At which pressure does the minimum direct gap of ZnHgS2 (R3m) come to 1.355 eV, within 0.010 eV? This was determined from HSE06@PBE calculations performed in GPAW. Structural relaxation had been performed separately, using PBE, before the properties were calculated. Runs are available at 0, 2, 4 and 6 GPa and at no other settings.

The first calculation, at 4 GPa, gave 1.423 eV. The value is too high, and one point alone does not indicate the direction of the trend. A second run at 6 GPa gave 1.482 eV. A straight line through the last two points reaches the target at about 1.7 GPa. The nearest available setting is 2 GPa, which gave 1.355 eV. The result is within the tolerance, and no further runs were needed. In total the search took three runs.